Which share of P replaced by Sb gives Al2AsP (R3m) a volume per atom of 23.6 Å³, to a tolerance of 0.2 Å³? Runs with PBE in VASP settle the question. The settings open to calculation are restricted to 0, 33.3, 66.7 and 100 %.

A first run at 0 % gives 22.2 Å³. The search began at the end of the range. That first value was too low. So the remaining settings all lie on one side. Next comes 66.7 %, which gives 25.1 Å³. Linear estimation from the last two runs suggests 32 %. Taking the nearest available setting, 33.3 %, one obtains 23.6 Å³. This falls within the tolerance of the target, so the search ends.